We have 13 films with (11-20) faces. We want one with an electron affinity of 4.097 eV, give or take 0.090 eV. Each candidate is calculated in turn with PBE in CP2K. The geometries come from an earlier relaxation with PBEsol. The band gap of every candidate is known from earlier calculations. Here they are.

| candidate | crystal structure | film | band gap (eV) |
|---|---|---|---|
| SiGe2(11-20) | P3m1 | 7.9 Å, H-capped | 1.22 |
| Al2SbP(11-20) | P3m1 | 8.2 Å | 1.29 |
| ScAlO3(11-20) | R3c | 7.6 Å | 3.72 |
| SnC(11-20) | wurtzite | 3.6 Å, H-capped | 3.98 |
| ScAlGaN3(11-20) | P3m1 | 9.7 Å | 1.95 |
| Ga5Sb2As2P(11-20) | R3m | 6.2 Å | 0.16 |
| AlIn3N4(11-20) | P3m1 | 5.1 Å | 0.50 |
| SiGe5C2(11-20) | P3m1 | 9.0 Å | 0.19 |
| Cd2SnTeSe2(11-20) | P3m1 | 8.4 Å | 0.36 |
| GaAgO2(11-20) | P3m1 | 4.7 Å | 1.15 |
| ZnGeN2(11-20) | R3m | 6.4 Å | 0.77 |
| PbHCl(11-20) | P6_3/mmc | 5.9 Å | 0.63 |
| Mg3Zn5Sn2O10(11-20) | – | 8 Å, Sn at the surface | 1.89 |

Among films with (11-20) faces, a larger band gap mostly goes with a smaller electron affinity. Earlier results show this. It guides which candidate to try next.

1. We calculate ScAlGaN3(11-20) first. Its electron affinity is 2.593 eV.
2. The last result is too low. So the next candidate has a smaller band gap: SiGe5C2(11-20), at 0.19 eV. It gives 4.326 eV.
3. Linear estimate from the last two results: band gap about 0.42 eV. Closest remaining candidate Cd2SnTeSe2(11-20) (0.36 eV) gives 4.040 eV.

This is the crystal we wanted. No further candidates are needed.